The aim is to find, among 8 crystals of the Cu3Au type that contain zirconium, a crystal with a Fermi velocity of 3.311 ×10⁵ m/s, allowing 0.080 ×10⁵ m/s. Calculations with r2SCAN in the unnamed code are done for one candidate after another.

For each candidate, the table below lists the mean nearest-neighbour distance obtained in earlier calculations.

| candidate | mean nearest-neighbour distance (Å) |
|---|---|
| ZrRu3 | 2.782 |
| Zr3Al | 3.094 |
| ScZr3 | 3.212 |
| Zr3Hf | 3.195 |
| Zr3Si | 3.043 |
| ZrIr3 | 2.796 |
| ZrAl3 | 2.888 |
| Zr3Ag | 3.110 |

Earlier results for crystals of the Cu3Au type that contain zirconium show that those with a larger mean nearest-neighbour distance mostly have a lower Fermi velocity. This trend guides the choice among the candidates.

1. For ZrIr3, the first candidate, the calculated Fermi velocity is 5.331 ×10⁵ m/s.
2. Since the value is too high, we move to a crystal with a larger mean nearest-neighbour distance, namely Zr3Si at 3.043 Å. Its result is 3.779 ×10⁵ m/s.
3. Drawing a straight line through the two most recent results, the target corresponds to a mean nearest-neighbour distance of roughly 3.117 Å. Of the candidates left, Zr3Ag (3.110 Å) is nearest, and its result is 2.710 ×10⁵ m/s.
4. From a linear estimate based on the last two results, the target should lie at a mean nearest-neighbour distance near 3.072 Å. The nearest remaining candidate, Zr3Al at 3.094 Å, gives 3.289 ×10⁵ m/s.

This crystal is therefore the one being looked for, and the search stops.